Our task is to find the pressure at which PdTe2 (CdI2 type) has a lattice parameter a of 4.0398 Å, within 0.0050 Å. Calculations with PET-MAD-S 1.6, run in UPET 0.3.1, will answer it. The choice is restricted to 0, 2, 4, 6 and 8 GPa, since these are the only settings at which a run can be made.

We begin at 0 GPa and obtain 4.0855 Å. So far the value is too high. Physics gives a clear hint here: pressure usually shortens the lattice parameters. Following that hint, we move to 4 GPa and obtain 4.0297 Å. The target lies between the results at 0 GPa and 4 GPa, so we try 2 GPa, which lies between them. It gives 4.0571 Å. The target of 4.0398 Å lies between the results for 2 GPa and 4 GPa, two neighbouring settings, but neither result is within the tolerance. The closer of the two is 4 GPa, with 4.0297 Å. A straight line between the two results reaches the target at about 3.3 GPa.